### Locating the biaxial strain in the (0001) plane at which Ti8C5 (R-3m) attains a required volume per atom

This section describes a search for the biaxial strain in the (0001) plane at which the calculated volume per atom of Ti8C5 (R-3m) equals 12.531 Å³ within 0.010 Å³. All runs used r2SCAN as implemented in the unnamed plane-wave code. Runs are available at 0, +0.5, +1 and +1.5 % and at no other settings.

The initial setting of 0 % results in 12.352 Å³. Because stretching a crystal usually gives it more volume, a result that is too low points towards +1 %. The calculation at that setting gives 12.536 Å³. This lies within the tolerance, and the search ends here. Exactly 12.531 Å³ would be expected near +0.973 %, as estimated by interpolation between the runs.